Matching a required volume per atom within a set of crystals of the CsCl type

This search targets a volume per atom of 13.527 Å³ (within 0.200 Å³) among 13 crystals of the CsCl type. I calculate candidates one by one with LDA in SIESTA. For guidance, the table below gives the known mean atomic mass of each candidate.

| candidate | mean atomic mass (u) |
|---|---|
| MgAu | 111 |
| WMo | 140 |
| AlPt | 111 |
| MnFe | 55 |
| PtSi | 112 |
| MnPd | 81 |
| PdSi | 67 |
| MnZn | 60 |
| AlPd | 67 |
| TaRu | 141 |
| HfCu | 121 |
| AlNi | 43 |
| TaW | 182 |

Since earlier results for crystals of the CsCl type mostly pair a higher mean atomic mass with a larger volume per atom, I use the mean atomic mass to pick which candidate to try. For the first candidate, WMo, the calculation gives 15.283 Å³. Since the value is too high, the next candidate should have a lower mean atomic mass. I take AlPt (111 u), which yields 14.119 Å³. The result exceeds the target. I therefore choose MnPd, whose mean atomic mass is lower at 81 u, and obtain 13.624 Å³. The value agrees with 13.527 Å³ within the tolerance, so this crystal is the answer to the search.